**Biaxial strain in the (010) plane as a means of fixing the volume per atom of Zr3Hf3Ti2O16 (C2)**

For Zr3Hf3Ti2O16 (C2), the biaxial strain in the (010) plane is sought that gives a volume per atom of 11.298 Å³, with a tolerance of 0.010 Å³. All runs use SevenNet-l3i5 in SevenNet. Only the settings -1, -0.5, 0, +0.5 and +1 % are available for the calculations.

First setting: +0.5 %. Result: 11.367 Å³.
At this stage the result is too high, and stretching a crystal usually gives it more volume. Setting -0.5 % is therefore run next. It gives 11.230 Å³.
The last two runs, joined by a straight line, place the target at about 0.00 %. At 0 %, the nearest setting available, the result is 11.300 Å³.
This meets the target of 11.298 Å³ within the tolerance, and the search stops here.